Target density for Sn2SeS (Pmm2): scan of biaxial strain in the (001) plane

Which biaxial strain in the (001) plane gives Sn2SeS (Pmm2) a density of 5.32 g/cm³ within 0.01 g/cm³? Runs with PBE in VASP 6.6.1 answer this. Of all settings, only -2, -1, 0, +1 and +2 % can be used for runs.

First run at −1 % gives 5.44 g/cm³. The value so far is too high. Since stretching a crystal usually lowers its density, the next setting is +1 %, which gives 5.32 g/cm³. That matches 5.32 g/cm³ within tolerance, and the search stops here, after two runs.